Calculations with PBE in SIESTA 5.4.2 determine at which biaxial strain in the (001) plane the density of Co2NiPtSi4 (Pm) reaches 7.836 g/cm³ within 0.006 g/cm³. The accessible settings are limited to -1.5, -1, -0.5 and 0 %.

At 0 %, the first run yields 7.797 g/cm³.

The value so far is too low. Since stretching a crystal usually lowers its density, the next setting is -1 %, which gives 7.883 g/cm³.

A straight line through the last two runs reaches the target at about -0.45 %. The nearest available setting, -0.5 %, gives 7.840 g/cm³.

This meets the target within tolerance, which ends the search.